Calculations with PBE in GPAW determine the biaxial strain in the (001) plane at which KNbO3 (cubic perovskite) has a minimum direct gap of 2.217 eV, to within 0.005 eV. The crystal structures were relaxed beforehand with PBEsol. Runs are available only at -2, -1, 0, +1 and +2 %.

The first run, at +2 %, gives 2.129 eV. The first run used the setting at one end of the range, and its value came out too low. That leaves only the settings on one side, so +1 % is tried next. It gives 2.174 eV. By a linear estimate the target lies at about 0.0 %. The next run is at the nearest available setting, 0 %: 2.216 eV. The target was 2.217 eV. This result is within tolerance, and the search stops here.

Runs, in order of execution:

| strain (%) | minimum direct gap (eV) |
|---|---|
| 2 | 2.129 |
| 1 | 2.174 |
| 0 | 2.216 |